Among 13 crystals that contain zinc, the aim is to find one whose formation energy equals -0.323 eV/atom to within 0.050 eV/atom. Candidates are calculated one after another with PBEsol in VASP 6.6.1. The mean nearest-neighbour distance of the candidates, as obtained in earlier calculations, is summarised in the following table.

```
candidate    structure  mean nearest-neighbour distance (Å)
Zn4SnS5           R-3m                               2.5453
Zn2Ge3            C2/m                               2.6093
Zn3HgS4          P-4m2                               2.3522
Li2Zn5Pt5         Cmm2                               2.5538
Zn2Cd2SeS3         R3m                               2.4150
Zn3Cd5Se4S4         Cm                               2.4738
Zn2CdSnO4         Imm2                               2.0480
ZnSnTe2          P-3m1                               2.9597
Mg4ZnCdO6           P1                               1.9861
V4ZnC3        P6_3/mmc                               2.0980
Mn3Zn2Au         P-3m1                               2.5928
Zn3Pd3As2         Pmm2                               2.6131
CaZn2           P6/mmm                               2.7523
```

For crystals that contain zinc, earlier results indicate that the mean nearest-neighbour distance and the formation energy mostly rise together: a larger mean nearest-neighbour distance tends to accompany a higher formation energy. The choice of candidates follows this.

1. The first candidate is V4ZnC3, with a formation energy of -0.511 eV/atom.
2. To raise the value, the next candidate is Zn3HgS4, with a larger mean nearest-neighbour distance of 2.3522 Å. Its result is -0.641 eV/atom.
3. With Zn3HgS4, the result moved away from the target. The mean nearest-neighbour distance is therefore not all that counts, and further candidates are needed. Because the result is too low, Zn3Cd5Se4S4 is calculated next. Its mean nearest-neighbour distance of 2.4738 Å is larger, and it yields -0.606 eV/atom.
4. Because the result is too low, Zn2Ge3 is calculated next. Its mean nearest-neighbour distance of 2.6093 Å is larger, and it yields 0.191 eV/atom.
5. From a linear estimate, the target corresponds to a mean nearest-neighbour distance of about 2.5219 Å. The search continues with Zn4SnS5, whose mean nearest-neighbour distance of 2.5453 Å is nearest, and obtains -0.512 eV/atom.
6. The last two results, joined by a straight line, point to a mean nearest-neighbour distance of about 2.5625 Å. Li2Zn5Pt5, with 2.5538 Å, is the closest remaining candidate and gives -0.355 eV/atom.

The crystal therefore meets the requirement, and no further candidate is examined.